For TaNbAl6 (C2/m), a density of states near the Fermi level of 0.68 states/eV per atom is wanted, with a tolerance of 0.03 states/eV per atom. The thickness of a film with (010) faces is changed from run to run, and the density of states near the Fermi level is calculated each time with PBE in SIESTA. The structures were not relaxed in these calculations. They had already been relaxed with PBEsol. For this question, the settings at which runs can be carried out are 3.8, 5.7, 7.7 and 9.6 Å, and no others.

The first run is made at 9.6 Å, and a value of 0.44 states/eV per atom is obtained. The search was started at an extreme setting, and the result came out too low. Only one direction is left open. With 5.7 Å, the next run yields 0.67 states/eV per atom. The target is therefore met within the tolerance, and the search ends here after two runs.